Setting the formation energy of NbCu3S4 (P-43m) by varying the share of S replaced by Se

At what share of S replaced by Se does the formation energy of NbCu3S4 (P-43m) reach −0.4952 eV/atom, to within 0.0070 eV/atom? We answer this with PBEsol calculations in VASP 6.6.1. Calculations are available only at 0, 25, 50, 75 and 100 %, so the answer has to be one of these settings.

We begin at 25 % and obtain −0.5968 eV/atom. Too low so far. Since one run alone does not show which way to go, a second one follows at 0 %, yielding −0.6277 eV/atom. That moved us away from the target, so we go to the other side, to 50 %, and obtain −0.5638 eV/atom.

We are closer but not there yet. Going further, to 100 %, yields −0.4929 eV/atom. This lies within the tolerance, so −0.4952 eV/atom counts as reached after four runs in total. If we interpolate between the runs, we find that precisely −0.4952 eV/atom corresponds to about 98.4 %.